Pressure and the change in volume per atom of Zr3TiO8 (P-4m2)

The runs below seek the pressure at which Zr3TiO8 (P-4m2) has a change in volume per atom of −2.43 %, within 0.20 %. All of them were carried out with PBEsol in VASP. The settings available for runs are 2.5, 5, 7.5 and 10 GPa, and each run uses exactly one of them.

A first calculation at 10 GPa returns −4.66 %.
The search began at one end of the settings, where the result turned out too low. Only one direction was left open after that, and the following run, at 5 GPa, gave −2.51 %.
With this the search was complete, since the result is within the tolerance.